## Pressure and the lattice parameter c of Sn2Pb3Te3Se2 (I4mm)

At which pressure does the lattice parameter c of Sn2Pb3Te3Se2 (I4mm) reach 31.37 Å, within 0.09 Å? Calculations with PBE in CP2K 2026.2 answer this. Only the settings 0, 2, 4 and 6 GPa are available for runs.

We start at 0 GPa. The result is 32.36 Å.

A value that is too high calls for a change of setting. Since pressure usually shortens the lattice parameters, the change went toward 2 GPa. This gave 31.58 Å.

This moved toward the target, but not far enough. We go further, to 4 GPa. The result is 31.14 Å.

Two neighbouring settings, 2 GPa and 4 GPa, bracket the target of 31.37 Å. Their results both fall outside the tolerance. No other settings lie between them. The best is 2 GPa, with 31.58 Å. Interpolating in a straight line gives about 3.0 GPa.

The following table gives every run, in the order of calculation.

```
pressure (GPa),c (Å)
0,32.36
2,31.58
4,31.14
```